Calculations with PBEsol in VASP were used to determine at which strain along [001] under uniaxial stress the density of BaYMn2O5 (P4/mmm) came to 6.11 g/cm³, within 0.01 g/cm³. Runs were possible at -2.4, -1.2, 0, +1.2 and +2.4 % and at no intermediate or further settings.

At 0 %, the first run gave 6.23 g/cm³. The result up to this point had been too high. As stretching a crystal usually lowers its density, +1.2 % lay on the side that should correct this, and it gave 6.17 g/cm³. A straight line through the last two runs reached the target at about +2.4 %. The nearest available setting was +2.4 %, which gave 6.12 g/cm³. Since this fell within the tolerance, the search stopped after three runs.